The question addressed is at which pressure the lattice parameter c of K3Sb (P6_3/mmc) comes to 10.75 Å, within 0.04 Å. It is answered with r2SCAN calculations in VASP 6.6.1. No settings other than 0, 1.5, 3 and 4.5 GPa can be used for runs.

The first run, at 1.5 GPa, gives 10.40 Å. The value obtained so far is too low. Since pressure usually shortens the lattice parameters, 0 GPa was run next, and 10.77 Å was obtained. This lies within the tolerance of the target, and the search is stopped here. Interpolation between the runs places exactly 10.75 Å at about 0.08 GPa.